Here's a search through 13 films that contain magnesium for an ionisation energy of 4.791 eV (tolerance 0.070 eV). Each ionisation energy is a PBE calculation in CP2K, done one candidate at a time. From earlier calculations we already know the band gap of every candidate:

```
candidate,crystal structure,film,band gap (eV)
MgO(10-10),P6_3/mmc,18.3 Å,3.1
MgSiAs2(010),Pna2_1,12.6 Å,1.4
MgZn2O3(010),Imm2,14.7 Å,1.5
Mg4ZnO5(001),Immm,15.1 Å,1.7
MgPbSeS(11-20),R3m,4.0 Å,2.5
Mg3Zn2Cd3O8(100),–,"8 Å, Cd at the surface",0.7
Mg6SiGe2(100),Immm,4.5 Å,0.4
MgSiN2(100),Pna2_1,10.6 Å,2.1
MgTa2O6(100),P4_2/mnm,7.2 Å,3.2
MgScGaO4(11-20),R3m,6.7 Å,3.1
MgZn3O4(010),Cm,4.9 Å,1.9
MgHf2O5(001),Cmcm,5.2 Å,3.3
MgSn2O3(010),P2_1/m,8.0 Å,1.4
```

Earlier results for films that contain magnesium show that a larger band gap mostly goes with a higher ionisation energy, so that's a useful guide for picking the next candidate. The first calculation is for MgPbSeS(11-20). It gives 5.332 eV. That's above the target. Next is MgSiN2(100), whose band gap is smaller at 2.1 eV, and it gives 4.834 eV. This crystal fits 4.791 eV, which means the search is over after two runs.